Goal: the biaxial strain in the (0001) plane that brings the density of CaZnCdO3 (P3m1) to 4.73 g/cm³, within 0.01 g/cm³. Each run is a calculation with SevenNet-l3i5 in SevenNet. The calculations can be set up at -4.5, -3, -1.5 and 0 %, and at no other settings.

The run at 0 % comes out at 4.66 g/cm³. So far the result is too low. It is known that stretching a crystal usually lowers its density. That points to -3 % as the next setting, and it gives 4.81 g/cm³.

Linearly, the last two runs point to about -1.4 %. The run at -1.5 %, as close as the settings allow, gives 4.73 g/cm³. That is close enough to the target of 4.73 g/cm³, and the search stops after three runs.